## Selection among crystals that contain tin by volume per atom

From a set of 8 crystals that contain tin, a crystal with a volume per atom of 17.55 Å³ is sought, with a tolerance of 0.60 Å³. The volume per atom is computed for one candidate at a time using PBEsol in VASP. The known values of mean atomic mass for the candidates are given below.

```
candidate      structure  mean atomic mass (u)
Sn2Pb3Se3S2          R3m                 116.0
Ti2AlSn         P6_3/mmc                  60.4
Ca2SiGeSn2O10         C2                  36.1
Nb12Al2GaSn         Fm-3                  84.8
TiGe2SnO6         P4/mmm                  40.8
Ge2SnPbSe4        P4/mmm                  98.4
Sc2In2GeSnSe8       C222                  81.6
Ag2HgSnTe2S2        Fmm2                 106.8
```

For crystals that contain tin, previous results indicate that the volume per atom is mostly larger where the mean atomic mass is higher. The next candidate is chosen on this basis. The search begins with Ge2SnPbSe4. Its volume per atom is calculated to be 24.75 Å³. Since the result exceeds the target, the next candidate should have a lower mean atomic mass. Ti2AlSn, at 60.4 u, is selected and yields 18.00 Å³. This crystal meets the criterion, and no further candidates need to be examined.